The task is to find the pressure that brings the lattice parameter c of Fe2SeS (P-6m2) to 5.096 Å, within 0.002 Å. Each run uses LDA in the unnamed code. Runs are possible at 0, 2, 4 and 6 GPa only.

The search begins at 0 GPa, which yields 5.127 Å.

The value so far is too high. Since pressure usually shortens the lattice parameters, the search moves to 2 GPa, which gives 5.111 Å.

A linear estimate from the last two runs puts the target near 3.9 GPa. The run at 4 GPa, the closest setting available, gives 5.095 Å.

This result is close enough to 5.096 Å, and the search ends after three runs.